Searching crystals that contain tellurium for a wanted mean nearest-neighbour distance

Suppose we want a crystal with a mean nearest-neighbour distance of 1.9877 Å, give or take 0.0100 Å, among 9 crystals that contain tellurium. We calculate the mean nearest-neighbour distance of the candidates one by one with MACE-MPA-0, using MACE 0.3.16.

Here are the candidates with their mean atomic mass, which is known in advance.

\begin{tabular}{lrr}
\hline
candidate & structure & mean atomic mass (u) \\
\hline
VMoTe2 & P-3m1 & 100.52 \\
Cu3PTe4 & I-42m & 91.50 \\
TlAgTe & Pnma & 146.62 \\
SrZnTeSe & R3m & 89.89 \\
In2CdTe2Se2 & C2 & 107.88 \\
Mg2ZnHgTe3Se & Aem2 & 97.04 \\
MgZnAlCuTe4 & I-4 & 86.33 \\
GaInTeS & Pm & 86.05 \\
Ni3TeO6 & R3 & 39.97 \\
\hline
\end{tabular}

For crystals that contain tellurium, earlier results show that the mean atomic mass and the mean nearest-neighbour distance mostly rise together, so that a higher mean atomic mass goes with a larger mean nearest-neighbour distance. We used this trend to pick the next candidate.

First we calculate Mg2ZnHgTe3Se, which gives 2.6721 Å.

That is too high. The next candidate should have a lower mean atomic mass, so we choose Ni3TeO6, with 39.97 u, and obtain 1.9881 Å.

So this is the crystal that was sought, and the search ends at this point.